This section traces a search for the strain along [001] under uniaxial stress at which the density of ReWMo2O12 (I4mm) equals 5.66 g/cm³, within 0.01 g/cm³, based on PBEsol calculations performed in VASP. It should be kept in mind that the calculations were restricted to -1.2, 0, +1.2 and +2.4 %.

The search opens with a run at +2.4 %, which gives 5.62 g/cm³. The current value is too low, and the physics offers a clear guide here: stretching a crystal usually lowers its density. Following this, the search turns to 0 %, where the value is 5.71 g/cm³. From a linear estimate based on the last two runs, the target should lie near +1.3 %. A run at the nearest available setting, +1.2 %, gives 5.66 g/cm³. The target is reached at +1.2 %, where the value is 5.66 g/cm³.

The following table summarizes each of the runs described above, in order of execution.

```json
[
  {"strain (%)": 2.4, "density (g/cm³)": 5.62},
  {"strain (%)": 0, "density (g/cm³)": 5.71},
  {"strain (%)": 1.2, "density (g/cm³)": 5.66}
]
```